### Searching crystals of three elements for a chosen transverse speed of sound

Which of 10 crystals of three elements has a transverse speed of sound of 2.606 km/s, within 0.090 km/s? We calculate the transverse speed of sound for one candidate at a time, with PBEsol in the unnamed plane-wave code.

The table shows the volume per atom for each candidate. These values come from earlier calculations.

| candidate | structure | volume per atom (Å³) |
|---|---|---|
| Ta4NbC5 | P-6m2 | 11.320 |
| TiAl2Co | P4/mmm | 13.482 |
| ThSiO4 | I4_1/amd | 13.347 |
| Ca3La3Pb2 | R-3m | 31.353 |
| NbAl10W | P312 | 15.562 |
| TaCu3Se4 | P-43m | 21.885 |
| NaCrS2 | R-3m | 17.372 |
| ZrTiO4 | P6_3mc | 27.210 |
| Ga2InSb3 | Imm2 | 30.463 |
| Mg6Te5Se | C2/m | 24.817 |

Earlier results for crystals of three elements show a pattern. Those with a larger volume per atom mostly have a lower transverse speed of sound. We use this to choose the next candidate. The search begins with Ca3La3Pb2, which gives 1.974 km/s. This is too low. So we pick a crystal with a smaller volume per atom: Mg6Te5Se, with 24.817 Å³. It gives 2.667 km/s. With this crystal the search is complete.